This section describes a search: at which biaxial strain in its plane does the mean nearest-neighbour distance of WTe2 (single layer) come to 2.725 Å, within 0.001 Å? The calculations were done with PBEsol, using VASP. We can run the calculation at -1.5, -0.75, 0, +0.75 and +1.5 %, and at no other setting.

A first run at 0 % yields 2.733 Å. The result so far is too high, and stretching a crystal usually moves its atoms apart. On that basis the search continues with -1.5 %, which returns 2.725 Å. With this result inside the tolerance, the search is complete. It took two runs in total.